For HfNb2Pb3O9 (Cmmm), we look for the biaxial strain in the (100) plane that brings the density to 9.02 g/cm³, allowing a tolerance of 0.02 g/cm³. Each run is a PET-MAD-S 1.6 calculation in UPET. Calculations can be run only at the settings -1, 0, +1 and +2 %.

A first run at 0 % gives a value of 9.23 g/cm³.

We know that stretching a crystal usually lowers its density. With the current value too high, this points to +2 % as the next setting, and the run there gives 9.03 g/cm³. This is within the tolerance, so the search ends here.